Among 12 crystals of space group Fm-3m, we want the one whose band gap lies within 0.30 eV of 4.37 eV. We calculate the band gap for one candidate at a time with AM05, using VASP. Structural relaxation was done separately, with r2SCAN, ahead of the calculations reported here.

The mean atomic mass is already known for every candidate and is listed below.

| candidate | mean atomic mass (u) |
|---|---|
| LuYCl6 | 60 |
| SrTi2PbO6 | 49 |
| LiScAg2Cl6 | 48 |
| La2AlFeSe6 | 83 |
| RbKCa2F6 | 32 |
| La2ScAlSe6 | 82 |
| K2TaCl6 | 52 |
| LuYF6 | 47 |
| Rb2KAsF6 | 40 |
| K2AgSbF6 | 42 |
| La2MnAlSe6 | 83 |
| K2AgSbI6 | 107 |

Among crystals of space group Fm-3m, a higher mean atomic mass has mostly gone with a smaller band gap in earlier results, and this guides which candidate to try next. We start with La2MnAlSe6. It gives 0.00 eV. That is below the target, so the next candidate should have a lower mean atomic mass: K2AgSbF6, whose mean atomic mass is 42 u. It gives 1.93 eV. Since the value is too low, the next choice is RbKCa2F6, whose mean atomic mass of 32 u is lower. It yields 6.50 eV. According to a straight line through the two most recent results, the target corresponds to a mean atomic mass of about 37 u. The candidate closest to this value is Rb2KAsF6, with 40 u, and it produces 4.57 eV. That meets the requirement, and this crystal is the one the search was after. The search took four runs.